At which biaxial strain in the (0001) plane does the minimum direct gap of BaTiO3 (R3m) hit 2.947 eV, within 0.020 eV? We find out by running AM05 calculations in VASP. For this study, runs are limited to -1, 0, +1 and +2 %, with nothing in between.

The first run, at 0 %, gives 2.785 eV. This falls short of the target, but from one run the direction is unclear. A run at +2 % gives 2.987 eV. The runs at 0 % and +2 % fall on either side of the target. A run at +1 %, between the two, gives 2.897 eV. The search ends without a match. +1 % and +2 % are neighbouring settings whose results bracket 2.947 eV, yet both miss the tolerance. Best available: +2 %, with 2.987 eV. Interpolating linearly between them gives about +1.6 %.